### The work function of Fe (bcc) as a function of thickness of a film with (111) faces, and where it hits the target

This search concerns Fe (bcc): which thickness of a film with (111) faces gives a work function of 3.85 eV, within 0.01 eV? Each run is an optB88-vdW calculation in SIESTA 5.4.2. The crystal structures had been relaxed with PBEsol before these calculations. We can only run the calculations at 4, 4.8, 5.6 and 6.4 Å.

The first run, at 4 Å, gives 3.78 eV.

The value from the first run, made at the extreme setting, is too low. With only one direction left, we take 5.6 Å next. The result is 3.84 eV.

That is within the tolerance, and the search ends after two runs.